## Searching crystals that contain titanium for a wanted formation energy

We search 10 crystals that contain titanium for a formation energy of -1.71 eV/atom, within 0.06 eV/atom, using PET-MAD-S 1.6 calculations in UPET, one candidate after another. From earlier calculations, the volume per atom is already known for each candidate:

| candidate | structure | volume per atom (Å³) |
|---|---|---|
| TiSiGe | Fdd2 | 14.837 |
| Ti4Al5Ag | P4/mmm | 16.110 |
| TiSnSe4 | Imma | 24.915 |
| TiMoN2 | Imm2 | 9.809 |
| TiNbC2 | P4/mmm | 10.777 |
| TiAl2 | Cmmm | 15.710 |
| Zr2TiNbN4 | C2/m | 11.146 |
| Ti3MoN2 | Imm2 | 12.284 |
| Ti4NbN5 | I4/m | 9.777 |
| HfTi2N3 | Immm | 10.317 |

For crystals that contain titanium, the volume per atom and the formation energy mostly rise together in earlier results, with a larger volume per atom going with a higher formation energy. The choice below follows this. First, TiAl2 is calculated, giving -0.47 eV/atom. Too high. A smaller volume per atom is needed, so Ti4NbN5 (9.777 Å³) is next, giving -1.83 eV/atom. The last two results, joined by a straight line, point to a volume per atom of about 10.300 Å³. Of those left, HfTi2N3 with 10.317 Å³ is nearest. It yields -1.95 eV/atom. Moving to HfTi2N3 took the value away from the target. Since volume per atom does not tell the whole story, the search continues. Since the result is too low, we pick a crystal with a larger volume per atom, namely Ti3MoN2 (12.284 Å³), and get -1.25 eV/atom. From a linear estimate based on the last two results, the target lies near a volume per atom of 10.991 Å³. We take Zr2TiNbN4 (11.146 Å³) and get -1.74 eV/atom. Since the result lies within the tolerance, the search is over and this crystal is the one sought.